# The biaxial strain in the (001) plane at which Ni2SiGe (Pmc2_1) reaches a chosen volume per atom

At which biaxial strain in the (001) plane does Ni2SiGe (Pmc2_1) have a volume per atom of 12.969 Å³, within 0.030 Å³? To find out, we run PET-MAD-S 1.6 calculations in UPET 0.3.1 at several settings. Calculations are available only at -3, -1.5, 0, +1.5 and +3 %, so the answer has to be chosen from among these settings.

At 0 %, the first run gives a value of 12.616 Å³. As the value we have is too low, we use the fact that stretching a crystal usually gives it more volume to decide where to go next. This points to +3 %, for which the calculation gives 12.957 Å³. This is within the tolerance, so the search ends here after two runs.